The question here is which biaxial strain in the (0001) plane brings the mean nearest-neighbour distance of Ti2BrN (P-6m2) to 2.3106 Å within 0.0020 Å. It is answered with PBE calculations in CP2K 2026.2. The choice is limited to -2, -1, 0, +1 and +2 %, because runs were possible only at these settings.

At +1 %, the first calculation gives 2.3413 Å. Up to this point the value was too high. It is known that stretching a crystal usually moves its atoms apart, so the search moved to 0 % and obtained 2.3308 Å. The last two runs give a linear estimate of about -1.9 %. The nearest setting to this is -2 %, where the result is 2.3113 Å. The result lies close enough to 2.3106 Å to count as a match, and the search stopped here.